## A search over crystals that contain zinc for a given volume per atom

We search 8 crystals that contain zinc for one whose volume per atom equals 12.7 Å³ within 0.6 Å³. Each candidate requires a calculation with PBE+U+D3(BJ), carried out in the unnamed plane-wave code. The following table gives the known mean atomic mass of every candidate.

```
candidate	structure	mean atomic mass (u)
Zn2TeS	P-4m2	72.60
Zn4TeS3	P-43m	60.66
ZnCdTeSe	Pmm2	96.09
ZnTe	zinc blende	96.49
Mg5ZnSe6	P4/mmm	55.06
ZnS	zinc blende	48.72
Mg5ZnO6	P4/mmm	23.57
Zn4Te3S	P-43m	84.55
```

Among crystals that contain zinc, a higher mean atomic mass has mostly been found together with a larger volume per atom in earlier results. The search makes use of this.

The search opens with Zn4Te3S. Its volume per atom is 26.0 Å³. Since the value lies above the target, Mg5ZnO6 follows, with its lower mean atomic mass of 23.57 u. It yields 9.4 Å³. This is too low, so a crystal with a higher mean atomic mass is chosen next: ZnS, with a mean atomic mass of 48.72 u. It gives 19.6 Å³. The search is therefore concluded without a crystal that meets the target of 12.7 Å³. On the evidence collected and by the search rule, the mean atomic mass of the wanted crystal should lie between 23.57 u and 48.72 u. No candidate that has not yet been computed lies in this range. Of the crystals examined, Mg5ZnO6 came closest, with 9.4 Å³.